Among 9 crystals that contain zinc, we are looking for one with a density of 5.3 g/cm³, within 0.1 g/cm³. We compute the density for one crystal after another, using PET-OMat-S in UPET.

The mean atomic mass is known for each crystal on the list:

<table>
<tr><th>candidate</th><th>structure</th><th>mean atomic mass (u)</th></tr>
<tr><td>ZnGeO3</td><td>C2/c</td><td>37</td></tr>
<tr><td>Y2ZnSe4</td><td>spinel</td><td>80</td></tr>
<tr><td>Mg3ZnBe2Cd2S8</td><td>P2</td><td>40</td></tr>
<tr><td>ZnFeB8</td><td>C2/m</td><td>21</td></tr>
<tr><td>Zn2TeSe</td><td>P-4m2</td><td>84</td></tr>
<tr><td>ZnGeB4</td><td>Pmmm</td><td>30</td></tr>
<tr><td>Zn2TeSe</td><td>R-3m</td><td>84</td></tr>
<tr><td>Mg5ZnO6</td><td>Cmmm</td><td>24</td></tr>
<tr><td>ZnCu2SnSe3S</td><td>Cm</td><td>73</td></tr>
</table>

Earlier results for crystals that contain zinc show that those with a higher mean atomic mass mostly have a higher density, and we use this to guide the choice.

Our first choice is Y2ZnSe4, and we get 4.8 g/cm³. As the result falls short of the target, Zn2TeSe (P-4m2), with a higher mean atomic mass of 84 u, is calculated next and gives 5.3 g/cm³. This result is close enough to 5.3 g/cm³, which makes it the crystal we were after.